This study searches 12 crystals that contain carbon for a formation energy of -1.46 eV/atom within 0.08 eV/atom. Each candidate is evaluated in turn with LDA as implemented in SIESTA 5.4.2. The volume per atom of each candidate, known from earlier calculations, is listed below.

| candidate | volume per atom (Å³) |
|---|---|
| Si3Ge2PbC2 (Cm) | 17.659 |
| TiVCN (R3m) | 8.934 |
| HfTa2NbC4 (R3m) | 11.046 |
| Ti2Nb2MoC5 (R-3m) | 10.288 |
| Ge2Pb3C (I-4m2) | 26.699 |
| TiMoCN (Cm) | 10.465 |
| Ge2Sn3C (I-4m2) | 23.728 |
| HfSi3C4 (P3m1) | 11.517 |
| HfTaC2 (P2/m) | 11.267 |
| HfNbCN (R3m) | 11.131 |
| Ti4MoC2N3 (R3m) | 9.475 |
| NbVC2 (R-3m) | 9.816 |

For crystals that contain carbon, earlier data suggest that the formation energy is mostly higher where the volume per atom is larger, which is used to direct the search.

The initial calculation, for Ti2Nb2MoC5, returns a formation energy of -0.67 eV/atom. Since the result lies above the target, the next candidate should have a smaller volume per atom. The choice is TiVCN (8.934 Å³), giving -1.45 eV/atom. This crystal therefore meets the criterion of -1.46 eV/atom, and the search concludes after two runs.